Which pressure puts the lattice parameter c of SrZr2PbO6 (Pmm2) at 4.30 Å, allowing 0.01 Å either way? Runs with MACE-MPA-0 in MACE provide the answer. Runs were possible at a fixed set of values, namely 0, 2.5, 5 and 7.5 GPa.

The search begins at 5 GPa, which gives 4.23 Å. The result is too low. Basic physics says that pressure usually shortens the lattice parameters. This makes 2.5 GPa the sensible next setting. It returns 4.26 Å. Drawing a straight line through the last two results points to about -0.8 GPa. The closest setting we can use is 0 GPa. It gives 4.30 Å. The value falls within the tolerance. With three runs, the search is complete.